Screening of crystals of space group Imm2 that contain oxygen for effective electron mass

The search seeks, among 11 crystals of space group Imm2 that contain oxygen, one with an effective electron mass of 0.75 mₑ to within 0.05 mₑ, calculating each candidate in turn with PBEsol in VASP 6.6.1. Earlier calculations provide the minimum direct gap for every candidate, as shown below.

| candidate | minimum direct gap (eV) |
|---|---|
| Mg2Sn3O5 | 1.831 |
| SrCaTi2O6 | 2.267 |
| GaInCu2O4 | 0.613 |
| LaScAl2O6 | 3.699 |
| HfTiGeO6 | 0.724 |
| SrSc2TiO6 | 2.931 |
| SrTi2PbO6 | 2.156 |
| Ge3Pb5O8 | 1.005 |
| ZrHfTi2O8 | 2.527 |
| HfSiGePbO8 | 0.714 |
| ZrAl2PbO6 | 3.099 |

In earlier results for crystals of space group Imm2 that contain oxygen, those with a larger minimum direct gap mostly showed a larger effective electron mass. Candidates are chosen with this in mind. For ZrAl2PbO6, the first candidate, the effective electron mass comes out as 1.05 mₑ. To lower the result, ZrHfTi2O8, with a smaller minimum direct gap of 2.527 eV, is calculated next: 1.17 mₑ. With ZrHfTi2O8 the result moved away from the target, so minimum direct gap is an imperfect guide. To lower the result, SrTi2PbO6, with a smaller minimum direct gap of 2.156 eV, is calculated next: 0.68 mₑ. The last two results, joined by a straight line, point to a minimum direct gap near 2.209 eV. Among those left, SrCaTi2O6 at 2.267 eV is closest, and it gives 0.72 mₑ. This crystal meets the criterion, and the search concludes after four runs.